My aim was to find the strain along [100] under uniaxial stress for which the band gap of ScGaN2 (P-4m2) comes to 2.044 eV with an accuracy of 0.006 eV. I did this with LDA in SIESTA 5.4.2. Runs were possible only at 0, +1.5, +3 and +4.5 %, so I had to choose from these values.

At 0 %, where I began, the value came out as 2.077 eV.
The starting setting was already at the limit of the range, and the value was too high, so only one direction was left to search. The run with +1.5 % gave 2.045 eV.
Since this lies within the tolerance, I took it as the final result and stopped.